Question: at which pressure does the lattice parameter c of CaZnTeSe (R3m) come to 19.9472 Å, within 0.0600 Å? I answer it with PBE calculations in SIESTA 5.4.2. Runs are possible at 0, 1.5, 3 and 6 GPa only.

Starting point 0 GPa. Result: 20.4133 Å. I need to correct a value that is too high. Given that pressure usually shortens the lattice parameters, the setting to try is 1.5 GPa. It yields 20.2261 Å.

A linear estimate gives about 3.7 GPa. I take 3 GPa, the nearest setting, and get 20.0696 Å. Closer, not there yet. I continue to 6 GPa and get 19.7846 Å. The results for 3 GPa and 6 GPa lie on either side of 19.9472 Å, and these two settings are neighbours. Both are outside the tolerance, so the search stops here. 3 GPa comes closest, with 20.0696 Å. A linear estimate gives 4.3 GPa for the target.